We look among 14 crystals of space group R3m for one whose minimum optical phonon frequency equals 55 cm⁻¹ to within 3 cm⁻¹. Each candidate in turn receives a PBEsol calculation in the unnamed code. The following table gives, for every candidate, the bulk modulus known from earlier calculations.

| candidate | bulk modulus (GPa) |
|---|---|
| Ga4CdBi4S | 44 |
| Al5SbAs3P | 70 |
| GaIn3N4 | 144 |
| AlGa4P5 | 85 |
| Y2ScInN4 | 181 |
| Ga5SbAs3P | 66 |
| Li4InAg2Bi | 48 |
| K4CdAsP | 17 |
| Be3CdSeS3 | 78 |
| ZnTe | 50 |
| ZrTi2NbN4 | 297 |
| In5SbAs3P | 54 |
| Mg2Zn2TeSe3 | 50 |
| Nb3CN | 269 |

Within crystals of space group R3m, a crystal with a higher bulk modulus mostly also has a higher minimum optical phonon frequency, according to earlier results. The choice of the next candidate rests on this.

The first candidate is ZnTe, and its minimum optical phonon frequency comes out as 29 cm⁻¹.

Too low a value calls for a higher bulk modulus. With 144 GPa, GaIn3N4 fits, and its calculation yields 61 cm⁻¹.

The value lies above the target. We therefore choose AlGa4P5, with a lower bulk modulus of 85 GPa, and obtain 56 cm⁻¹.

With this crystal the search reaches its goal. It takes three runs in all.